Searching crystals that contain carbon for a target elastic constant C44

This search goes through 11 crystals that contain carbon to find one with an elastic constant C44 of 80 GPa within 7 GPa. Candidates are calculated one by one using r2SCAN in the unnamed code.

We start from the volume per atom of each candidate, which earlier calculations provide. The table shows the values.

```
candidate  structure  volume per atom (Å³)
Hf2NbCN2       P-3m1                  11.6
GePbC2          P3m1                  15.0
ZrAlC2          R-3m                  11.5
Hf2TiCN2        P3m1                  11.2
Ti2AsC          R-3m                  13.4
Zr4C3N         Pm-3m                  12.8
YAg2B2C       I4/mmm                  13.7
TaNbC          P-3m1                  14.0
HfTiC2      I4_1/amd                  11.4
WC           WC type                  10.4
TiVMoC2          R3m                  11.1
```

The choice is guided by what earlier results show for crystals that contain carbon: where the volume per atom is larger, the elastic constant C44 is mostly lower.

For HfTiC2, the first crystal we try, the result is 180 GPa. Too high. We pick Ti2AsC, whose volume per atom is larger at 13.4 Å³, and obtain 120 GPa. Drawing a straight line through the last two points, we expect the target near a volume per atom of 14.7 Å³. We pick GePbC2 (15.0 Å³), the nearest remaining, and get 76 GPa. Its value is close enough to 80 GPa, which makes it the crystal we wanted. The search took three runs.